# Tuning the minimum optical phonon frequency of ZnNiSn2 (P-3m1) by biaxial strain in the (0001) plane

The question is at what biaxial strain in the (0001) plane the minimum optical phonon frequency of ZnNiSn2 (P-3m1) reaches 91.0 cm⁻¹, to within 1.0 cm⁻¹. It is answered by calculations with SevenNet-l3i5 in SevenNet. The set-up allows -3, -2, -1 and 0 % only, so any answer has to come from one of these.

First run at −3 %: 108.2 cm⁻¹. As the opening run used the end-most setting and the result was too high, the search can only go one way from here. −1 % gave 95.3 cm⁻¹.

The last two runs, joined by a straight line, point to roughly −0.3 %. Running at 0 %, the nearest available, gives 88.4 cm⁻¹. Neither −1 % nor 0 % is close enough, although 91.0 cm⁻¹ lies between their results and no setting exists in between. The nearer of the two is 0 %, at 88.4 cm⁻¹. A linear estimate gives roughly −0.4 % for the target.

Table of runs below, listed in the order they were carried out.

| strain (%) | min. optical phonon at Γ (cm⁻¹) |
|---|---|
| −3 | 108.2 |
| −1 | 95.3 |
| 0 | 88.4 |